It was to be found at which pressure the isotopically pure lattice thermal conductivity at 300 K of Si3Ge (P-4m2) comes to 102.7 W/(m K), within 0.6 W/(m K). For this, calculations were run with PET-MAD-S 1.6 in UPET. The settings at which runs are possible are limited to 0, 1.5, 3 and 6 GPa.

A first run was made at 0 GPa and gave 94.3 W/(m K).

Since the first run already used an extreme setting and its value came out too low, the search could only continue in one direction. The next run was made at 3 GPa, which gave 103.1 W/(m K). This agrees with the target of 102.7 W/(m K) within the tolerance. In total, two runs were made.